Calculations with PBE in Quantum ESPRESSO 7.5 were used to determine the biaxial strain in the (0001) plane for which AlSbO4 (P3_121) reaches a volume per atom of 17.3 Å³, within 0.1 Å³. Calculations are available only at -3, -1.5, 0, +1.5 and +3 %, so the answer is limited to these settings.

At 0 %, the starting point, the result is 16.4 Å³. Given that stretching a crystal usually gives it more volume, a value that is too low points toward +1.5 %, and the run there gave 16.8 Å³. A linear estimate from the last two runs points to about +3.4 %. We used +3 %, as near to this as possible, and found 17.2 Å³. The target, 17.3 Å³, is thus reached within the tolerance after three runs, and the search ends.

Taken together, the runs described above are shown in the table below in the sequence in which they were done.

```
strain (%)  volume per atom (Å³)
0                           16.4
1.5                         16.8
3                           17.2
```